## Finding the share of Ga replaced by Al that gives GaSb (zinc blende) the wanted volume per atom

We looked for the share of Ga replaced by Al at which the volume per atom of GaSb (zinc blende) comes to 30.078 Å³, give or take 0.010 Å³. All runs were done with PET-OMat-S in UPET. We only have calculations at 0, 25, 50, 75 and 100 %, so those are the settings to choose from.

At 50 %, the first result is 30.143 Å³.

This is too high. A single run can't tell us which way to move, so the next run is at 100 %, giving 30.226 Å³.

A straight line through the last two runs reaches the target at about 11 %. The nearest available setting is 0 %, which gives 30.019 Å³.

A linear estimate from the last two runs points to about 29 %. We use 25 %, the closest setting available, and get 30.081 Å³.

This lands within the tolerance around the target of 30.078 Å³, so no further runs are needed.